For Pd (fcc), the share of Pd replaced by Rh is varied until the density of states near the Fermi level comes to 1.359 states/eV per atom within 0.020 states/eV per atom. Runs use ABINIT 10.8.3 with PBEsol. Each run must use one of the following settings: 25, 50, 75 and 100 %.

Run 1 at 50 %: 1.661 states/eV per atom. The result lies above the target, and a single run gives no direction. The run at 25 % gives 1.675 states/eV per atom. Since the last step led away from the target, the search turns to 75 %, which gives 1.654 states/eV per atom.

Since the last step fell short, the next run goes on to 100 % and gives 1.350 states/eV per atom. The tolerance is met, which completes the search after four runs. An exact value of 1.359 states/eV per atom would lie at about 99.3 %, by interpolation.